Among 11 films with (11-20) faces, we seek one with an ionisation energy of 5.3 eV, allowing a deviation of 0.1 eV. Each candidate is calculated separately with HSEsol, using VASP 6.6.1. Structural relaxation was done in a separate, earlier step with PBE, and the values here were computed on the resulting structures.

For each candidate, the band gap is already available from earlier calculations and is collected in the table that follows.

```json
[
  {"candidate": "ScAlGaN3(11-20)", "crystal structure": "P3m1", "film": "9.2 Å", "band gap (eV)": 2.10},
  {"candidate": "BN(11-20)", "crystal structure": "wurtzite", "film": "7.7 Å", "band gap (eV)": 5.37},
  {"candidate": "HgCdSe2(11-20)", "crystal structure": "P3m1", "film": "8.8 Å", "band gap (eV)": 1.77},
  {"candidate": "SnPbTeS(11-20)", "crystal structure": "R3m", "film": "6.6 Å", "band gap (eV)": 0.78},
  {"candidate": "AlB2P3(11-20)", "crystal structure": "P3m1", "film": "3.4 Å", "band gap (eV)": 2.26},
  {"candidate": "Lu2Sc2BiSb2P(11-20)", "crystal structure": "–", "film": "9 Å, P at the surface", "band gap (eV)": 0.64},
  {"candidate": "Y3C2I(11-20)", "crystal structure": "P-3m1", "film": "7.5 Å", "band gap (eV)": 1.05},
  {"candidate": "CdHgSeS(11-20)", "crystal structure": "P3m1", "film": "8.6 Å", "band gap (eV)": 1.93},
  {"candidate": "Si2Ge(11-20)", "crystal structure": "P3m1", "film": "5.9 Å, H-capped", "band gap (eV)": 2.14},
  {"candidate": "MgZnO2(11-20)", "crystal structure": "R3m", "film": "4.9 Å", "band gap (eV)": 3.55},
  {"candidate": "GaIn2As3(11-20)", "crystal structure": "P3m1", "film": "10.7 Å", "band gap (eV)": 1.23}
]
```

Since earlier results for films with (11-20) faces show that those with a larger band gap mostly also have a higher ionisation energy, the band gap served as a guide in choosing the next candidate.

Calculating MgZnO2(11-20) first yields an ionisation energy of 6.7 eV. Since the value lies above the target, the search moves to a smaller band gap and takes CdHgSeS(11-20) (1.93 eV), which yields 6.4 eV. Being above the target, this calls for a smaller band gap. The next candidate is therefore Lu2Sc2BiSb2P(11-20), whose band gap of 0.64 eV leads to 4.4 eV. A straight line through the last two results puts the target at a band gap of about 1.22 eV. Of the candidates left, GaIn2As3(11-20) comes closest, with 1.23 eV, and gives 5.4 eV. This crystal is therefore the one the search was looking for, found after four runs.